The aim was to find which of 8 crystals that contain indium had a band gap of 2.0 eV, within 0.1 eV. The band gap was calculated for one candidate at a time with PBEsol+D3(BJ) in GPAW. The structures used here came from an earlier relaxation with HSE06.

The mean atomic mass of each candidate was already known and is listed below.

| candidate | structure | mean atomic mass (u) |
|---|---|---|
| Mg2InCuS4 | I-42m | 44.4 |
| In4AsP3 | P3m1 | 78.4 |
| InCdAgSe3 | Cm | 95.3 |
| In2Ge2O7 | C2/m | 44.3 |
| GaInCuAgSe4 | I-4 | 84.0 |
| Na4InBH8Cl2O8 | P-4m2 | 17.7 |
| In2O3 | R-3c | 55.5 |
| In2S3 | R-3c | 65.2 |

The choice was guided by earlier results for crystals that contain indium, in which a higher mean atomic mass mostly went with a smaller band gap.

The calculation for Na4InBH8Cl2O8, taken first, gave 3.5 eV. Since the value exceeded the target, Mg2InCuS4, with its higher mean atomic mass of 44.4 u, was taken next, giving 1.1 eV. Since the value fell short of the target, In2Ge2O7, with its lower mean atomic mass of 44.3 u, was taken next, giving 2.1 eV. This one fell within the tolerance and was taken as the result of the search for 2.0 eV.